**Tuning the mean nearest-neighbour distance of ZrRuC (P-62m) by biaxial strain in the (11-20) plane**

The aim here is to find the biaxial strain in the (11-20) plane at which the mean nearest-neighbour distance of ZrRuC (P-62m) reaches 2.3892 Å, within 0.0010 Å. The calculations use PET-OMat-S in UPET 0.3.1. Only the settings -2.4, -1.2, 0, +1.2 and +2.4 % were available for the calculations.

At 0 %, the first calculation gives 2.3857 Å.

The value so far is too low. Since stretching a crystal usually moves its atoms apart, the next setting should lie on the side that corrects this, so we try +1.2 %, which gives 2.3887 Å.

With this result inside the tolerance, we can stop the search.